Using PBEsol in GPAW 26.7.0, the biaxial strain in the (001) plane was adjusted from run to run to bring the mean nearest-neighbour distance of Li6HS2I (C2) to 2.1793 Å, within 0.0030 Å. The available settings are limited to -3, -1.5, 0, +1.5 and +3 %.

Starting at +1.5 %, the value obtained is 2.2206 Å.

It is known that stretching a crystal usually moves its atoms apart. As the value at this point was too high, 0 % was chosen next and returned 2.2047 Å.

Drawing a straight line through the last two results puts the target near -2.4 %. At -3 %, the nearest setting available, the value is 2.1784 Å.

The result falls within the tolerance, which completes the search.

Each run mentioned above appears in the table that follows, listed in the order in which it was carried out.

```
strain (%)  mean nearest-neighbour distance (Å)
1.5                                      2.2206
0                                        2.2047
-3                                       2.1784
```